A search among crystals that contain germanium for a crystal with a given volume per atom

The task is to find, among 11 crystals that contain germanium, a crystal with a volume per atom of 10.68 Å³ to within 1.00 Å³. Each candidate is calculated in turn with SevenNet-0 in SevenNet. The mean atomic mass is already known for every candidate and is listed in the table below.

```
candidate     structure  mean atomic mass (u)
Ge11C                Cm                    68
Ba2GeTe3          P-3m1                   122
HfIn2GeO7            Cm                    54
ZrGe3O8            P2/m                    36
GeO2             Pna2_1                    35
SrCa6Ge          P4/mmm                    50
Ti5Pt5Si2Ge3        R3m                    99
MoSiGe             Cmcm                    66
Hf2GeN4           P-3m1                    69
Si3GeO8            Pmmm                    24
Si2GeN4              Pm                    26
```

Previous results for crystals that contain germanium suggest that their volume per atom mostly rises with the mean atomic mass, being larger where the mean atomic mass is higher. This relation guided which candidates were tried. We begin with Ti5Pt5Si2Ge3, which gives 17.60 Å³. This is too high, so a crystal with a lower mean atomic mass comes next: Hf2GeN4, whose mean atomic mass is 69 u. It gives 13.63 Å³. A linear estimate from the last two results places the target near a mean atomic mass of 47 u, so we take SrCa6Ge, the closest remaining candidate at 50 u, which yields 37.12 Å³. The result for SrCa6Ge runs against the rule of thumb and away from the target, indicating that the mean atomic mass does not fully determine it. The search proceeds. To bring the result down, we choose a crystal with a lower mean atomic mass, Si2GeN4 at 26 u, which gives 11.25 Å³. The search thus ends with this crystal as the one that was sought.